Finding a crystal with the required minimum direct gap among crystals that contain aluminium

Task: among 11 crystals that contain aluminium, identify one whose minimum direct gap is 2.4 eV to within 0.1 eV. The minimum direct gap is obtained with RPBE+D3 calculations in GPAW, one crystal at a time. All structures were first relaxed using PBE. For every candidate the mean atomic mass is known in advance:

```
candidate     structure  mean atomic mass (u)
Al2GaSb3           P3m1                    81
Al2BiSb           P-4m2                    96
Al2GaAsP2          Imm2                    43
MgZnAl4O8         F-43m                    23
AlGa2As3         P6_3mc                    65
AlGa3Se6             Cm                    71
Al2AsP               Cm                    40
AlGa2N3          P6_3mc                    35
Al3Ga3Sb2As4         Cm                    69
AlGa2P3          P6_3mc                    43
AlGa3S6              Cm                    43
```

In earlier results for crystals that contain aluminium, the mean atomic mass and minimum direct gap mostly move in opposite directions, a higher mean atomic mass going with a smaller minimum direct gap. This shapes the choice.

Starting with Al2GaSb3, the calculated minimum direct gap is 0.5 eV. Too low. We therefore take Al2GaAsP2, whose mean atomic mass is lower (43 u), and obtain 1.7 eV. Too low, so AlGa2N3 is tried next, with its lower mean atomic mass of 35 u. Result: 2.4 eV. That is close enough to the target, so this crystal is the answer.